# Setting the band gap of WSeS (P-6m2) by adjusting the biaxial strain in the (0001) plane

This search targets a band gap of 0.44 eV (within 0.02 eV) for WSeS (P-6m2) by varying the biaxial strain in the (0001) plane. All runs use PBE+D3(BJ) in VASP 6.6.1. Calculations were feasible at -1, 0, +1 and +2 % and at no other setting.

I start at 0 % and obtain 0.85 eV.

Since the result is too high and one run does not indicate the direction, I add a run at +2 %, which gives 0.45 eV. This matches the target of 0.44 eV within the tolerance, so I stopped the search after two runs.